# Finding the pressure that gives Si2GeN4 (Pm) a chosen minimum direct gap

Here is our question. At which pressure does the minimum direct gap of Si2GeN4 (Pm) reach 5.956 eV, within 0.020 eV? We answer it with GLLB-SC calculations in GPAW. Keep in mind how the structures were prepared. They were relaxed earlier with PBEsol. Keep in mind that only a few settings are available. They are 0, 1.5, 3, 4.5 and 6 GPa.

The first run is at 0 GPa. It gives 5.856 eV.

A result that is too low at the outermost setting leaves only one direction open. The subsequent run therefore used 3 GPa, for which the value was 6.034 eV.

A straight line through the two latest points crosses the target at roughly 1.7 GPa. So we go to 1.5 GPa, the nearest setting. This gives 5.948 eV.

This result is within the tolerance. No more runs are needed.